**Dependence of the volume per atom of Al3Ga3Bi2Sb3As (Cm) on the pressure**

Calculations with PET-MAD-S 1.6, performed in UPET, are used to find the pressure at which Al3Ga3Bi2Sb3As (Cm) has a volume per atom of 26.788 Å³, allowing a deviation of 0.100 Å³. Calculations are available only at the settings 0, 1.5, 3, 4.5 and 6 GPa.

The first run, at 0 GPa, gives 28.930 Å³. It is established that pressure lowers the volume per atom. Since the value so far is too high, the search moved to 1.5 GPa, where the calculation gave 28.121 Å³.

From the last two runs, a linear estimate puts the target at roughly 4.0 GPa. At 4.5 GPa, the nearest setting available, the result is 26.805 Å³. That result is within the tolerance, and the search is complete after three runs.